## Exercise: matching a density of states near the Fermi level within a set of films that contain tungsten

We are given 8 films that contain tungsten and need one with a density of states near the Fermi level of 0.338 states/eV per atom, to within 0.020 states/eV per atom. Candidates are calculated one by one using PBEsol in VASP.

Before starting, we collect the mean nearest-neighbour distance of each candidate from earlier calculations in a table.

| candidate | crystal structure | film | mean nearest-neighbour distance (Å) |
|---|---|---|---|
| VWSi3Ge(010) | Amm2 | 6.8 Å | 2.525 |
| WMo2(010) | Fmmm | 8.9 Å | 2.657 |
| NbW(010) | Cmmm | 11.3 Å | 2.733 |
| TiWO4(010) | Cmmm | 13.7 Å | 1.945 |
| Ru3W(0001) | P6_3/mmc | 6.5 Å | 2.597 |
| TiW(100) | Cmmm | 6.3 Å | 2.617 |
| WMoO5(010) | Amm2 | 3.7 Å | 1.847 |
| ZrWSi2(010) | Pmc2_1 | 10.0 Å | 2.506 |

For films that contain tungsten, a larger mean nearest-neighbour distance mostly goes with a higher density of states near the Fermi level, as earlier results show. We use this to choose. For Ru3W(0001), the first candidate, the result is 1.089 states/eV per atom. Too high, then. Next is TiWO4(010), whose mean nearest-neighbour distance of 1.945 Å is smaller, and it yields 0.628 states/eV per atom. To bring the result down, the search picks a crystal with a smaller mean nearest-neighbour distance: WMoO5(010) (1.847 Å). It gives 0.345 states/eV per atom. This is the crystal we were looking for, so the search ends.